### Search for the biaxial strain in the (100) plane at which Sr2Pd4SbAs2P (P4mm) reaches a set volume per atom

I want to find the biaxial strain in the (100) plane at which Sr2Pd4SbAs2P (P4mm) has a volume per atom of 21.13 Å³, within 0.03 Å³. For this, I run PBE calculations in VASP. The protocol allows runs at 0, +0.8, +1.6 and +2.4 % and at no other settings.

I begin with a run at 0 % and obtain 20.72 Å³. The last run left the value too low. Given that stretching a crystal usually gives it more volume, the next setting should be +1.6 %. With it I get 21.12 Å³. With this the target is met, and I close the search after two runs.